Which volume per atom brings Cu (Pm-3m) to the wanted pressure?

At which volume per atom does the pressure of Cu (Pm-3m) come to -6.4 GPa, within 0.8 GPa? We run BLYP calculations in VASP to find out. At present the workflow accepts just the settings 13.625, 14.809, 14.81 and 16.587 Å³.

The first run, at 14.81 Å³, gives 0.4 GPa.

The last run leaves the value too high. It is known that a smaller volume means a higher pressure. Accordingly, the next run takes 16.587 Å³, giving -6.7 GPa.

The result matches -6.4 GPa within the tolerance, and the search stops after two runs.

By interpolation, the setting for exactly -6.4 GPa is about 16.5119 Å³.